This entry searches 9 crystals of space group Imm2 that contain nitrogen for a formation energy of -1.149 eV/atom, allowing a deviation of 0.050 eV/atom. Each candidate is calculated separately with r2SCAN+rVV10 in the unnamed code. Known in advance for all candidates is the mean atomic mass, as listed here:

```
candidate	mean atomic mass (u)
ZrHf2CN2	81.4
ZrV2CN2	38.9
ZrMo2CN2	53.9
AlB3N4	14.4
ZrNb2CN2	52.8
ScB3N4	16.7
YSc2In2N5	47.8
ZrHfTiN3	59.9
InB3N4	25.4
```

The selection is guided by a trend found earlier for crystals of space group Imm2 that contain nitrogen: those with a higher mean atomic mass tend to have a lower formation energy.

ScB3N4 is calculated first and gives -0.612 eV/atom. This is too high, so a crystal with a higher mean atomic mass is taken next: ZrV2CN2, whose mean atomic mass is 38.9 u. It gives -1.170 eV/atom. This value agrees with the target of -1.149 eV/atom within the tolerance, so this crystal is the one sought.